**Finding the share of Nb replaced by W that gives NbC (rock salt) a specified mean nearest-neighbour distance**

For NbC (rock salt), the share of Nb replaced by W is sought at which the mean nearest-neighbour distance equals 2.21 Å within a tolerance of 0.01 Å. The calculations are done with PET-MAD-S 1.6 in UPET 0.3.1. The settings for which runs can be made are limited to 0, 25, 50, 75 and 100 %. Values between or beyond these cannot be calculated.

The first run, at 0 %, gives 2.25 Å. The first run, at the extreme setting, gave a value that was too high, which leaves only one direction open. The run at 25 % comes next and yields 2.23 Å. A linear estimate from the last two results places the target at about 50 %. The closest setting available, 50 %, gives 2.21 Å. This lies within the tolerance of the target value, and no further runs are needed.